Tuning the density of Pt3Te4 (R-3m) by biaxial strain in the (0001) plane

This entry tracks a search for the biaxial strain in the (0001) plane that brings the density of Pt3Te4 (R-3m) to 11.27 g/cm³, within 0.01 g/cm³, using PBE+D3(BJ) calculations in the unnamed plane-wave code. Calculations are available only at the following settings: -0.8, 0, +0.8 and +1.6 %.

The first run, at −0.8 %, gives 11.35 g/cm³. The value so far is too high. Since stretching a crystal usually lowers its density, the next setting to try is +0.8 %, which gives 11.21 g/cm³. From the last two runs, a linear estimate places the target at about +0.11 %. At 0 %, the closest available setting, the result is 11.28 g/cm³. This is within the tolerance of the target, so the search stops here after three runs.